At which biaxial strain in the (001) plane does the strain normal to the plane of ZnS (zinc blende) reach 2.708 %? A deviation of 0.300 % is allowed. The runs use Stillinger-Weber in LAMMPS 22 Jul 2025. The settings at which a calculation may be performed are restricted to -2, -1, +1 and +2 %.

The first result is -1.236 %. It comes from the run at +1 %. So far the result was too low. It is known that a crystal that is stretched in a plane usually gets thinner across it. That pointed to -1 % as the next setting. The run gave 1.309 %. A linear estimate puts the target near -2.1 %. The nearest setting available is -2 %. There the result is 2.724 %. The target is met within the tolerance. That ends the search after three runs.